Objective: the biaxial strain in the (001) plane at which Ba2CaMoO6 (Fm-3m) has a volume per atom of 15.031 Å³, to within 0.060 Å³. Method: PET-OMat-S as implemented in UPET 0.3.1. Calculations are available only at the following settings: -3, -1.5, 0, +1.5 and +3 %.

An initial run at 0 % gives 15.227 Å³.

The current value is too high. Since stretching a crystal usually gives it more volume, the next run uses -1.5 % and gives 14.906 Å³. Neither -1.5 % nor 0 %, two neighbouring settings whose results enclose the target of 15.031 Å³, comes within the tolerance. -1.5 % is closest, with 14.906 Å³. By linear interpolation, the target would be reached at about -0.9 %.